**Adjusting biaxial strain in its plane to bring TaSnS4 (single layer) to a target mean nearest-neighbour distance**

For TaSnS4 (single layer) I look for the biaxial strain in its plane that brings the mean nearest-neighbour distance to 2.4948 Å, give or take 0.0008 Å, using PET-MAD-S 1.6 in UPET 0.3.1. I can only run the calculations at 0, +1, +2 and +3 %.

At 0 % the first run gives 2.4905 Å. The last result is too low, and stretching a crystal usually moves its atoms apart. I therefore chose +1 % as the next setting. Result: 2.4951 Å. The result matches the target of 2.4948 Å closely enough, so I end the search.